The question here is what biaxial strain in the (001) plane brings the volume per atom of ZrTi2Pb3O9 (Pmm2) to 13.424 Å³, to within 0.020 Å³. Calculations with PBEsol in SIESTA answer it. The settings we could run are -1, 0, +1 and +2 %. Nothing in between was computed.

Starting at -1 % gives 13.257 Å³.

The value so far is too low. Since stretching a crystal usually gives it more volume, the next run goes to +1 %, which gives 13.361 Å³.

A linear estimate gives about +2.2 %. The closest available setting is +2 %, with 13.471 Å³.

The target of 13.424 Å³ lies between the results for +1 % and +2 %, which are neighbouring settings, but neither result is within the tolerance. The closest is +2 %, with 13.471 Å³. A straight line between the two results reaches the target at about +1.6 %.